Selecting from crystals that contain carbon by Young's modulus

Task: among 11 crystals that contain carbon, identify one whose Young's modulus is 158.37 GPa to within 10.00 GPa. The Young's modulus is obtained with PET-OMat-S calculations in UPET 0.3.1, one crystal at a time. For reference, earlier calculations provide the formation energy of every candidate:

\begin{tabular}{lr}
\hline
candidate & formation energy (eV/atom) \\
\hline
TaMnC (I-4m2) & -0.13 \\
Ti4WCN4 (P3m1) & -1.06 \\
Ni3HgC (Pm-3m) & 0.10 \\
Ta2VC3 (P-6) & -0.08 \\
KIn2AsC (P4mm) & 0.43 \\
Si5C (Imm2) & 0.12 \\
Ti2Mo2C3 (R3m) & -0.37 \\
Ta3Nb2C5 (R-3m) & -0.59 \\
Ta6C5 (C2/m) & -0.68 \\
ZrHfC2 (P4/mmm) & -0.96 \\
Cr4MoAs4C (P3m1) & 0.01 \\
\hline
\end{tabular}

For crystals that contain carbon, earlier results show the Young's modulus is mostly lower where the formation energy is higher. That points the way.

1. The calculation for Ti2Mo2C3, taken first, gives 240.41 GPa.
2. Since the value exceeds the target, we choose a higher formation energy: TaMnC (-0.13 eV/atom), which gives 157.73 GPa.

The result agrees with the target of 158.37 GPa within the tolerance, so this is the crystal sought.